Biaxial strain in the (100) plane as a means of setting the strain normal to the plane of Ti2SiGe (C2/m)

This entry records the search for the biaxial strain in the (100) plane at which the strain normal to the plane of Ti2SiGe (C2/m) reaches 0.51 %, within 0.10 %. Each run is a PET-OMat-S calculation performed in UPET. Calculations are available only at the following settings: -1, -0.5, +0.5 and +1 %.

At −1 %, the initial calculation yields 1.04 %.

So far the result is too high. It is known that a crystal that is stretched in a plane usually gets thinner across it. The search therefore moves to −0.5 %, which yields 0.50 %.

This lies within the tolerance around the target of 0.51 %, and the search ends after two runs.